## TiSi2 (Fddd): adjusting share of Ti replaced by Hf to reach a wanted lattice parameter a

The question is at which share of Ti replaced by Hf the lattice parameter a of TiSi2 (Fddd) reaches 4.8691 Å, to within 0.0030 Å. We answer it by calculation with PBE in VASP 6.6.1. The calculations are limited to a fixed set of settings, namely 0, 8.33, 12.5 and 25 %, and no values in between are available.

Starting at 8.33 %, we find 4.8247 Å. We are too low, but one run does not show which direction raises the value. A second run at 12.5 % gives 4.8379 Å. From a linear estimate based on the last two runs, the target should lie near 22.4 %. The run at 25 %, as close as the settings allow, gives 4.8709 Å. That lies within the tolerance of the target, so the search ends here.

The table below lists every run described above, in the order in which they were made.

```
share replaced (%)   a (Å)
8.33                4.8247
12.5                4.8379
25                  4.8709
```